Which of 12 crystals of space group P4mm that contain platinum has a volume per atom of 12.98 Å³, within 0.10 Å³? We calculate the volume per atom with PBEsol in VASP, one candidate at a time. For every candidate, the mean atomic mass is already known. The table lists it.

| candidate | mean atomic mass (u) |
|---|---|
| Fe6CoNi2Pt | 70.6 |
| FeNi3Pt4 | 126.5 |
| PtIrSiGe | 122.0 |
| Mn3Ni2Pt3 | 108.4 |
| Al3CoNiPt | 65.6 |
| Co3Ni3Pt2 | 92.9 |
| Fe3NiPtRu | 87.1 |
| TiAlCuPt | 83.4 |
| Ni2Pt2SiGe | 101.4 |
| TiCuPtW | 122.6 |
| TiFeNiPt | 89.4 |
| NiPtGe2 | 99.8 |

For crystals of space group P4mm that contain platinum, earlier results suggest that a higher mean atomic mass usually goes with a larger volume per atom. This helps us decide which candidate to try. Starting with Mn3Ni2Pt3, we get a volume per atom of 13.18 Å³. To bring the value down toward the target, we try Ni2Pt2SiGe, with a lower mean atomic mass of 101.4 u. The result is 12.98 Å³. We are now close enough to the target of 12.98 Å³, and this crystal is the one we wanted.